To find the thickness of a film with (001) faces at which BaSe (rock salt) has a band gap of 2.69 eV (within 0.01 eV), I ran a series of HSE06+D3(BJ) calculations in VASP 6.6.1. Before these calculations, the structures were relaxed with a different method, PBEsol. The available settings are limited to 6.6, 9.9, 13.1 and 16.4 Å, so the answer has to be taken from among these.

At 16.4 Å, the calculation gives 2.66 eV. With the first run at the end of the available range giving a value that is too low, all remaining settings lie on one side of it. Of these, 9.9 Å is tried next and gives 2.75 eV.

Between 9.9 Å and 16.4 Å the target is crossed, so I chose 13.1 Å within that interval. The result was 2.70 eV. That is close enough to the target of 2.69 eV, and the search concludes after three runs.